### Screening crystals of space group I4/mmm by formation energy

We searched 12 crystals of space group I4/mmm for a formation energy of −0.96 eV/atom within 0.10 eV/atom, running PBEsol in VASP 6.6.1 on one candidate at a time.

Each candidate's mean nearest-neighbour distance, taken from earlier calculations, is given in the table.

| candidate | mean nearest-neighbour distance (Å) |
|---|---|
| Sr2SnO4 | 2.141 |
| K2Mg5Sn3 | 3.080 |
| Ca8Sb4H2O | 2.575 |
| Ba3Sc2S6 | 2.625 |
| Y2PdO4 | 2.123 |
| ZrNi2Si2 | 2.374 |
| Zr2GeO6 | 2.149 |
| SrCo2As2 | 2.483 |
| SrReBiSb | 2.961 |
| La2Hg | 3.296 |
| ZnSn4Se5 | 2.731 |
| Mg6ZnO7 | 2.102 |

For crystals of space group I4/mmm, a larger mean nearest-neighbour distance had mostly come with a higher formation energy in earlier results, so the search followed that trend.

The first candidate was ZnSn4Se5, with a formation energy of −0.40 eV/atom. To bring the value down, we picked SrCo2As2, with a smaller mean nearest-neighbour distance of 2.483 Å, and obtained −0.65 eV/atom. The linear estimate pointed to a mean nearest-neighbour distance of about 2.175 Å. Among the remaining candidates, Zr2GeO6 was nearest with 2.149 Å, and it gave −2.66 eV/atom. Following a straight line through the last two points to a mean nearest-neighbour distance of about 2.431 Å, we chose ZrNi2Si2 (2.374 Å). The result was −0.90 eV/atom. This crystal was the one sought, which ended the search.